At what pressure does the Debye temperature of PtS (P4_2/mmc) come to 192.93 K, within 2.00 K? I answered this with PBEsol calculations in Quantum ESPRESSO 7.5. Only a fixed set of settings was available for the calculations, namely 0, 3, 6 and 12 GPa, so the answer has to be one of these.

The search began with a run at 0 GPa, giving 231.76 K.

The first run used the setting at one end of the available range, and the value it gave was too high. This meant that only the settings on one side of it were left to try, so the next run used 3 GPa, which gave 224.19 K.

A linear estimate based on the last two runs gives about 15.4 GPa. The nearest available setting is 12 GPa, and there the result is 192.95 K.

As this falls within the tolerance, no further runs were needed.